**Lattice parameter a of Al2AsP (R3m) as a function of share of Al replaced by Ga**

At which share of Al replaced by Ga does Al2AsP (R3m) attain a lattice parameter a of 6.791 Å, within a tolerance of 0.002 Å? Calculations with PBEsol in VASP 6.6.1 are used to answer this. Runs can be carried out at 0, 16.7, 66.7, 83.3 and 100 % only.

At 16.7 %, the starting point, the calculation returns 6.821 Å. The result lies above the target. To establish which way the value moves, a further run is made at 83.3 %. It yields 6.798 Å.

The direction of the last step was correct, though the target was not yet reached. A run at 100 %, further along, yields 6.792 Å. This value agrees with the target of 6.791 Å within the tolerance, so no further run is required.